Using PBE+D3(BJ) in VASP, I searched for the biaxial strain in the (0001) plane at which ReMo3Se3S5 (P3m1) has a volume per atom of 17.773 Å³, within 0.040 Å³. The answer has to come from runs at -1.6, -0.8, 0, +0.8 and +1.6 %, as I cannot run at any other setting.

I started at -0.8 %, which gives 17.908 Å³. So far the value is too high. Since stretching a crystal usually gives it more volume, I moved to -1.6 %, which gives 17.686 Å³. Neither -1.6 % nor -0.8 % gives a result within the tolerance, although 17.773 Å³ lies between the two, and no setting lies between them. I report -1.6 % as the closest, at 17.686 Å³. A straight line through both results meets 17.773 Å³ at about -1.29 %.